### Which pressure gives Ba2Na2H3F3 (P-4m2) the mean nearest-neighbour distance we want

Take Ba2Na2H3F3 (P-4m2). Which pressure gives it a mean nearest-neighbour distance of 2.1493 Å, to within 0.0060 Å? We'll find out by running PBEsol+D3(BJ) in SIESTA 5.4.2. The choices are 0, 3, 6 and 12 GPa. Those are the only settings we can run.

Let's begin at 0 GPa. We get 2.2207 Å. The last value was too high. We know pressure usually brings the atoms closer together. That tells us the side to search. 3 GPa is next, and it gives 2.1829 Å. Put a straight line through those two points. The target sits at roughly 5.7 GPa. We run 6 GPa, the nearest setting, and get 2.1504 Å. That is close enough to 2.1493 Å. The search is done after three runs.